**Finding the share of P replaced by As that sets the shear modulus of GaP (zinc blende)**

At which share of P replaced by As does the shear modulus of GaP (zinc blende) reach 53.80 GPa, within 0.50 GPa? LDA calculations in CP2K are used to find out. Runs are available only at 0, 25, 50, 75 and 100 %.

The search starts at 0 %, where the value is 56.40 GPa.

The starting run, at the edge of the range, returned a value above the target. This leaves settings on a single side. The run with 25 % follows and yields 53.71 GPa.

This meets the target of 53.80 GPa within the allowed deviation. No further runs are needed.

Linear interpolation between the runs places the exact value of 53.80 GPa at about 24.2 %.